Calculations with rSCAN in GPAW are made for one candidate after another, to find which of 12 crystals of three elements has an effective electron mass of 0.311 mₑ within 0.030 mₑ. Earlier calculations give the band gap of each candidate, listed below.

| candidate | band gap (eV) |
|---|---|
| Ga5InAs6 (P3m1) | 0.44 |
| KLi7O4 (P-43m) | 4.55 |
| AlGa3P4 (P3m1) | 1.77 |
| Li3SbS4 (I-43m) | 2.34 |
| ScInN2 (P4/mmm) | 1.03 |
| ZnIn2Te4 (I-4) | 1.32 |
| AgNO3 (R3m) | 2.03 |
| AgPO3 (R3m) | 1.75 |
| AlGa2As3 (I-4m2) | 1.35 |
| RbKTe (half-Heusler) | 2.34 |
| Li7AgO4 (P-43m) | 2.89 |
| AlIn2As3 (I-4m2) | 0.76 |

Among crystals of three elements, a larger band gap has in earlier results mostly gone with a larger effective electron mass. The search makes use of this.

For the first candidate, Li7AgO4, the effective electron mass is found to be 0.565 mₑ. As the value is above the target, AgNO3 is tried next, having a smaller band gap (2.03 eV). It yields 0.899 mₑ. With AgNO3, the value moved the wrong way, despite the guide. The band gap does not account for everything, and further candidates are calculated. Since the result is too high, Ga5InAs6 is chosen next for its smaller band gap of 0.44 eV. The result is 0.037 mₑ. The last two results, joined by a straight line, point to a band gap near 0.95 eV. The closest remaining candidate, ScInN2 (1.03 eV), gives 0.140 mₑ. By a linear estimate from the last two results, the target corresponds to a band gap of about 2.01 eV. The nearest remaining candidate is AlGa3P4, at 1.77 eV. It gives 0.297 mₑ. This crystal fulfils the requirement. No further candidates are examined.